## Pressure needed for a given mean nearest-neighbour distance in Fe2NiPd (P3m1)

Target for Fe2NiPd (P3m1): mean nearest-neighbour distance of 2.4096 Å, tolerance 0.0060 Å. The setting varied is pressure. Calculations use PET-OMat-S in UPET 0.3.1. We can compute at 0, 5, 10 and 15 GPa, and at no setting in between.

The starting run, at 0 GPa, yields 2.5414 Å. As pressure usually brings the atoms closer together, a value that is too high calls for a step toward 10 GPa. That run gives 2.4112 Å. That meets the target of 2.4096 Å within tolerance. Search closed after two runs.